Question: which of 10 crystals that contain sulfur has a mean nearest-neighbour distance of 2.54 Å, within 0.02 Å? We calculate the mean nearest-neighbour distance with PBE in VASP, one candidate at a time. Each candidate with its mean atomic mass, which we already have:

| candidate | structure | mean atomic mass (u) |
|---|---|---|
| ZrPbS3 | P4mm | 79 |
| In2Cu2Se3S | C2 | 78 |
| HfSnPb2S6 | Pmm2 | 90 |
| NiS | P4_2/mmc | 45 |
| Ga3Ge2BiS8 | C222 | 59 |
| SrCoSO2 | P4/mmm | 42 |
| NaLiAl2S4 | P3m1 | 27 |
| MnSnS2 | C2/m | 59 |
| Mn2TeS | P-6m2 | 67 |
| Zn5CdS6 | Cm | 53 |

Among crystals that contain sulfur, a higher mean atomic mass has mostly gone with a larger mean nearest-neighbour distance in earlier results, so the search uses that.

1. First candidate: NiS. Its mean nearest-neighbour distance comes out at 2.20 Å.
2. Too low, so we go to a higher mean atomic mass: ZrPbS3 (79 u), which gives 2.53 Å.

So this is the crystal we were looking for.